The question is this. At which biaxial strain in the (001) plane does the density of NiCu6Pt (P4/mmm) reach 10.59 g/cm³, within 0.01 g/cm³? We answer it with calculations using PBE in VASP. Not every setting can be computed. The runs are limited to 0, +1.5, +3 and +4.5 %.

The search begins at 0 %, and this run gives 10.69 g/cm³. Here the result is too high. Since stretching a crystal usually lowers its density, we can tell where to look rather than guess. The next run uses +1.5 %, and it yields 10.62 g/cm³. The change helped, yet the target is still ahead. The next run, at +3 %, yields 10.59 g/cm³. The result lies within the tolerance, so no further runs are needed.